We searched for the biaxial strain in the (0001) plane that brings the volume per atom of W4Se7S (P3m1) to 19.3 Å³ within 0.1 Å³, calculating each setting with GFN1-xTB in tblite. The available runs are restricted to -2.4, -1.2, 0, +1.2 and +2.4 %, and intermediate settings were not computed.

We started at -1.2 %, which gives 18.2 Å³. So far the result is too low. Because stretching a crystal usually gives it more volume, the search continued with 0 % and obtained 18.6 Å³.

The last two runs, joined by a straight line, suggest roughly +2.1 %, and the nearest setting we could use, +2.4 %, yields 19.4 Å³. With this the target of 19.3 Å³ is met within the tolerance, and the search is complete.

The table below lists all runs described above, in the order in which they were made.

| strain (%) | volume per atom (Å³) |
|---|---|
| -1.2 | 18.2 |
| 0 | 18.6 |
| 2.4 | 19.4 |